Which of 12 films that contain potassium has an electron affinity of 1.415 eV, within 0.090 eV? I calculate the electron affinity with PBE in VASP, one candidate at a time. For each candidate, the band gap is known from earlier work, and I collect the values in the following table.

```
candidate	crystal structure	film	band gap (eV)
K2SnTe3(001)	Cmce	8.8 Å	1.4
RbKIBr(110)	P4/mmm	14.1 Å	4.0
KLuS2(11-20)	R-3m	4.0 Å	2.9
KLaTi2O6(100)	I-42m	11.1 Å	2.4
KBiS2(11-20)	R-3m	8.3 Å	2.1
K2Sn2SbAs(11-20)	P3m1	4.3 Å	0.7
KMgAs(100)	P4/nmm	11.4 Å	0.8
CsK3Cl4(11-20)	R-3m	9.2 Å	4.3
CsKBr2(11-20)	R-3m	7.5 Å	3.5
KGdSeO(11-20)	R3m	7.7 Å	1.9
RbKCl2(110)	–	9 Å, Rb at the surface	4.3
CsKF2(110)	P4/mmm	11.7 Å	4.5
```

To pick candidates, I rely on what earlier results show for films that contain potassium: those with a larger band gap mostly have a smaller electron affinity.

For KMgAs(100), the first candidate, I get an electron affinity of 2.814 eV.

Too high. The next candidate should have a larger band gap, so I pick KLuS2(11-20) (2.9 eV), which gives 2.441 eV.

I need a lower value, so I go to a crystal with a larger band gap. For CsKF2(110), with 4.5 eV, I get 0.790 eV.

By a straight line through the two latest results, the target should lie at a band gap near 3.9 eV. The remaining crystal closest to this is RbKIBr(110) (4.0 eV). Its result is 1.778 eV.

The result is above the target. I therefore choose CsK3Cl4(11-20), with a larger band gap of 4.3 eV, and get 1.436 eV.

So this crystal is the one I wanted, and I stop here.